Here we search for one setting. What strain along [001] under uniaxial stress brings the uniaxial stress of HfV3Si8 (Amm2) to 1.418 GPa? We accept any result within 0.200 GPa. The runs use VASP 6.6.1 with rSCAN. Our choice is limited to -1.5, -0.75, +0.75 and +1.5 %. Any other setting is outside what we can compute.

Our starting point is −1.5 %. There the value is −1.766 GPa. Physics tells us that more stretching needs more tensile stress. The value is too low, so we step to +0.75 %. The result is 0.836 GPa. Fit a straight line to the last two points. The target falls at roughly +1.25 %. So we run at +1.5 %, the nearest setting. We get 1.874 GPa. Here we must stop. The results for +0.75 % and +1.5 % bracket the target of 1.418 GPa. Yet both miss the tolerance, and there is no setting between them. We report +1.5 % as the closest, with 1.874 GPa. Linear interpolation puts the target near +1.17 %.